Goal: the biaxial strain in the (001) plane at which the band gap of CsAuBr3 (I4/mmm) reaches 0.573 eV, within 0.010 eV. Calculations use r2SCAN in VASP 6.6.1. The choice is limited to -2.4, -1.6, -0.8 and 0 %. Runs at other settings are not possible.

First setting 0 %. The value comes out as 0.657 eV. An extreme setting was used for the first run. The value it gave was too high. The search can only move one way from there. -0.8 % came next. It gave 0.578 eV. Target met: -0.8 % gives 0.578 eV. Runs made: two runs.